Matching a wanted band gap within crystals that contain hafnium

Among 13 crystals that contain hafnium, one with a band gap of 2.20 eV, within 0.20 eV, is sought. Candidates are calculated one at a time with LDA in GPAW. The crystal structures were relaxed beforehand with r2SCAN.

Already known for all candidates is the mean atomic mass:

| candidate | mean atomic mass (u) |
|---|---|
| Zr3HfO8 (Amm2) | 48 |
| Hf3Ti2WN6 (C2/m) | 75 |
| Sr2HfTiO6 (Fm-3m) | 50 |
| CaHfN2 (R-3m) | 62 |
| HfGeO4 (P6_3mc) | 53 |
| Hf3Rh3SiGe2 (P-6) | 113 |
| Hf2TiSnPb4O12 (I4mm) | 77 |
| Hf3SiGe2N8 (Pm) | 59 |
| Hf2SiC (Imm2) | 99 |
| Hf4TeSe2S5 (Cm) | 97 |
| ZrHf3O8 (I-42m) | 63 |
| HfTa2MoC4 (Pmm2) | 86 |
| Zr2HfTiO8 (Cm) | 45 |

The choice is guided by earlier results for crystals that contain hafnium: where the mean atomic mass is higher, the band gap is mostly smaller.

Hf3Rh3SiGe2 comes first and gives 0.00 eV. To bring the value up, HfTa2MoC4 with a lower mean atomic mass (86 u) is calculated next: 0.00 eV. Too low. Next is Hf3SiGe2N8, whose mean atomic mass is lower at 59 u, giving 2.09 eV. With the result inside the tolerance of the target, this crystal is the one sought. The search took three runs.